## Locating the biaxial strain in the (110) plane at which SnO2 (rutile) attains a given in-plane stress

For SnO2 (rutile), the question is which biaxial strain in the (110) plane brings the in-plane stress to 8.89 GPa, within 1.00 GPa. This is answered by calculations with rigid-ion Morse in LAMMPS. Runs are limited to -2, -1, +1 and +2 %, and no intermediate settings are available.

The initial calculation at -2 % yields -11.38 GPa. Physically, more stretching needs more tensile stress. As the value so far is too low, the next run was made with +1 %, which yields 4.90 GPa. From the last two runs, a linear estimate puts the target at roughly +1.7 %. The run at +2 %, the nearest available setting, gives 9.30 GPa. The target value is thus reached within the tolerance, and the search ends at this point.